## Finding the strain along [010] under uniaxial stress that gives ReW3 (Immm) a chosen transverse strain

At which strain along [010] under uniaxial stress does the transverse strain of ReW3 (Immm) come to -0.24 %, within 0.05 %? We answer this with PBEsol calculations in Quantum ESPRESSO 7.5. Only the following settings can be computed: -1.6, -0.8, +0.8 and +1.6 %.

The first run is at -1.6 %. It gives 0.51 %. The value so far is too high. We know that a crystal that is stretched in one direction usually shrinks across it. The next setting is therefore +0.8 %. It gives -0.25 %. This is close enough. The search is complete after two runs.